## Finding the strain along [001] under uniaxial stress that gives ScNbO4 (Pmn2_1) a chosen band gap

Using Quantum ESPRESSO with PBEsol, we search for the strain along [001] under uniaxial stress giving ScNbO4 (Pmn2_1) a band gap of 2.53 eV, within 0.01 eV. We can run at -3, -2, -1 and 0 % only.

Starting at 0 %, the calculation yields 2.60 eV. Since the opening run used a limiting setting and its value was too high, only one side is left to try. Running -1 % next gives 2.57 eV. The linear estimate from the last two runs is about -2.3 %. At -2 %, the nearest setting available, the result is 2.53 eV. The target of 2.53 eV is thus met within the tolerance after three runs.

The following table gives each run in turn, from first to last.

```
strain (%)  band gap (eV)
0                    2.60
-1                   2.57
-2                   2.53
```